The aim is to find the biaxial strain in the (10-10) plane at which Al3Sb2As (P3m1) reaches a volume per atom of 26.768 Å³, to within 0.050 Å³. We use PBEsol calculations, run in VASP. Calculations are only available at the following settings: -3, -2, -1 and 0 %.

At 0 %, the first run gives 27.137 Å³. With the value too high at this point, the physics helps: stretching a crystal usually gives it more volume. Following that, the next setting is -2 %, which gave 26.443 Å³. From a straight line through the two latest points, the target should lie near -1.1 %. At -1 %, the nearest available setting, we get 26.787 Å³. That is inside the tolerance for a target of 26.768 Å³, so we stop after three runs.

Below is the full list of runs described so far, in the order in which they were made.

```
strain (%)  volume per atom (Å³)
0                         27.137
-2                        26.443
-1                        26.787
```